For CrSi2 (P6_222), we ask which pressure gives a lattice parameter a of 4.3553 Å, with a tolerance of 0.0020 Å, and answer it with PBEsol runs in Quantum ESPRESSO. Runs can be performed at 0, 1.5, 3 and 4.5 GPa, but not at any intermediate setting.

Our first run is at 0 GPa and gives 4.3669 Å.

Given that pressure usually shortens the lattice parameters, we step from a result that is too high to 1.5 GPa. There we find 4.3555 Å. This lies within the tolerance, which completes the search.